### Reaching a target mean nearest-neighbour distance in B3PN2 (I-4m2) by varying the biaxial strain in the (100) plane

The task is to find the biaxial strain in the (100) plane that brings the mean nearest-neighbour distance of B3PN2 (I-4m2) to 1.681 Å, within 0.002 Å. Each run is a PBEsol calculation in ABINIT. Only the settings -2, -1, 0, +1 and +2 % are open to us.

The search starts at 0 %, which gives 1.670 Å. So far the value is too low. We know that stretching a crystal usually moves its atoms apart. The search therefore moves to +2 %. The result is 1.680 Å. The target was 1.681 Å. This result lies within the tolerance, so we stop after two runs.